In this protocol the strain along [001] under uniaxial stress is varied until the mean nearest-neighbour distance of Ti3PtSi4 (Pm), calculated with r2SCAN in VASP, matches 2.468 Å within 0.001 Å. Within the present set of calculations, the setting can take only the values -1.5, -0.75, 0, +0.75 and +1.5 %, and values in between are not accessible.

The search opens with a run at 0 %, which gives 2.465 Å. The result lies below the target. One run alone does not reveal the direction in which to move, so we try +1.5 % next and obtain 2.461 Å.

The last step went the wrong way, so the next run is made on the other side, at -0.75 %, and gives 2.468 Å. Since this falls inside the tolerance, the search ends, after three runs in total.